Using HSE06@PBE in GPAW 26.7.0, we calculate the minimum direct gap of one candidate after another from 8 crystals that contain silicon until one comes within 0.10 eV of 3.79 eV. The crystal structures had been relaxed beforehand with another method, r2SCAN.

The table below gives the mean atomic mass of each candidate, which is known in advance.

| candidate | structure | mean atomic mass (u) |
|---|---|---|
| Si3Sn | Cmcm | 50.74 |
| Si7GeC8 | P3m1 | 22.83 |
| SiGeN2O | Cc | 28.95 |
| Mg3CdSi2Ge2N8 | P1 | 31.18 |
| Si2GePbO8 | P3 | 38.67 |
| Mg2SiO4 | Pbam | 20.10 |
| Zn3SiGe2N6 | C2/m | 37.79 |
| SiGe4SnN8 | Pm | 39.24 |

Among crystals that contain silicon, a higher mean atomic mass has mostly gone together with a smaller minimum direct gap in earlier results, and this is used to choose among the candidates.

1. The search begins with SiGeN2O, for which the calculation gives 5.50 eV.
2. That is too high, so the next candidate is a crystal with a higher mean atomic mass: Si2GePbO8, whose mean atomic mass is 38.67 u. It gives 3.78 eV.

This crystal is therefore the one we were looking for, and no further candidates need checking.